At what pressure does the change in volume per atom of K2TiMoO6 (P4/mmm) come to −9.0 %, within a tolerance of 0.3 %? Calculations with PBEsol in Quantum ESPRESSO 7.5 are used to find out. For this question the available runs cover 5, 10, 15 and 20 GPa only.

The opening run is made at 15 GPa and comes out at −7.0 %.

Since the result is too high and one run cannot indicate the direction, 10 GPa is tried next, with the result −5.0 %.

A linear estimate from the last two results puts the target near 20.0 GPa, so the next run is at 20 GPa, the closest setting available, and gives −8.8 %.

This meets the target of −9.0 % within the tolerance, and the search is complete.